At which biaxial strain in the (001) plane does the density of CsF (rock salt) come to 4.335 g/cm³, within 0.007 g/cm³? Calculations with vdW-DF2 in SIESTA 5.4.2 are used to answer this. Calculations are available only at the following settings: 0, +0.75, +1.5 and +2.25 %.

At 0 %, the first run yields 4.477 g/cm³. It is known that stretching a crystal usually lowers its density. As the value was too high, the search moved to +1.5 %, and the result was 4.381 g/cm³. Linear estimation from the last two runs places the target near +2.22 %. The closest available setting, +2.25 %, gives 4.335 g/cm³. This lies within the tolerance of the target value, and the search ends here.